Biaxial strain in the (001) plane required for a target minimum direct gap in LaAlO3 (Imma)

The aim was a minimum direct gap of 3.689 eV for LaAlO3 (Imma), with a tolerance of 0.020 eV, reached by varying the biaxial strain in the (001) plane. All runs were done in Quantum ESPRESSO at the PBEsol level. Runs were available for -3, -2, -1 and 0 %, and only for these.

The run at 0 % came first and yielded 3.787 eV. With the first run at the end of the range and its value too high, only one direction was left to search. The run at −1 % followed and returned 3.680 eV. This lay close enough to 3.689 eV, and the search was ended after two runs. Interpolated between the runs, exactly 3.689 eV would have been reached at about −0.92 %.